## Finding the pressure at which NbAu2 (P6/mmm) reaches a target volume per atom

The volume per atom of NbAu2 (P6/mmm) is to be brought to 16.5 Å³, within 0.1 Å³, by choosing the pressure. The calculations use GPAW with r2SCAN. Calculations can be done at 0, 4, 8 and 12 GPa and at no other setting.

A first calculation at 0 GPa yields 17.4 Å³. It is known that pressure lowers the volume per atom. With the current value too high, the search continues at 4 GPa, which yields 17.1 Å³.

A linear estimate from the last two runs puts the target at about 12.0 GPa. The nearest available setting, 12 GPa, gives 16.5 Å³. With this value the target of 16.5 Å³ is met, and no further run is needed.